**Locating a prescribed defect formation energy within point defects in crystals that contain nitrogen**

Which of 10 point defects in crystals that contain nitrogen has a defect formation energy of 6.94 eV, within 0.20 eV? The defect formation energy is calculated with r2SCAN in VASP, one candidate at a time.

Earlier calculations give the outward shift of the neighbours of each candidate:

```
candidate  crystal structure                                              defect  mean outward shift of neighbours (Å)
B6P5N                     Cm           P vacancy (site 3 of 3), cell of 35 atoms                                 0.058
ZrNbCN                   R3m                   N-on-C antisite, cell of 28 atoms                                 0.028
AlBN2                    R3m                  B-on-Al antisite, cell of 52 atoms                                −0.191
HfTi2N3                P-3m1                        Hf vacancy, cell of 23 atoms                                 0.081
TiTaWN3                 P3m1  N vacancy (next to 3 Ti and 3 W), cell of 23 atoms                                 0.018
Al2PN                    R3m                         N vacancy, cell of 27 atoms                                 0.082
NaTaN2                  R-3m                         N vacancy, cell of 27 atoms                                 0.155
YSc4GaN6                P2/m           N vacancy (site 4 of 4), cell of 23 atoms                                 0.067
Ga5In3N8                P3m1          Ga vacancy (site 1 of 5), cell of 47 atoms                                 0.318
Ta3CN2                   R32                         C vacancy, cell of 23 atoms                                 0.024
```

The choice of the next candidate follows a trend from earlier results for point defects in crystals that contain nitrogen: where the outward shift of the neighbours is larger, the defect formation energy is mostly higher as well.

Run 1: the B-on-Al antisite in AlBN2, with a defect formation energy of 0.27 eV. This is too low, so the next candidate has a larger outward shift of the neighbours: the N vacancy in Al2PN, with 0.082 Å. It gives 4.02 eV. A straight line through the last two results puts the target at an outward shift of the neighbours of about 0.295 Å. Of the remaining candidates, the Ga vacancy in Ga5In3N8 comes nearest (0.318 Å) and gives 6.89 eV. This crystal is the one sought, and the search stops after three runs.